Finding the biaxial strain in the (0001) plane that gives SiO2 (P3_121) a chosen band gap

This search looks for the biaxial strain in the (0001) plane that gives SiO2 (P3_121) a band gap of 5.872 eV. The tolerance is 0.010 eV. Each run uses revPBE in ABINIT 10.8.3. Before these calculations, the structures had been relaxed with PBEsol. Settings are fixed in advance. They are -2.4, -1.2, 0, +1.2 and +2.4 %, and runs are possible at these only.

The first run is at +1.2 %. It gives 5.926 eV. The value is above the target. One run does not show which way to go. So a second run is made at 0 %, giving 5.984 eV. A linear estimate from the last two runs points to about +2.3 %. The closest setting that can be used is +2.4 %. The result there is 5.867 eV. This is within the tolerance. The search ends.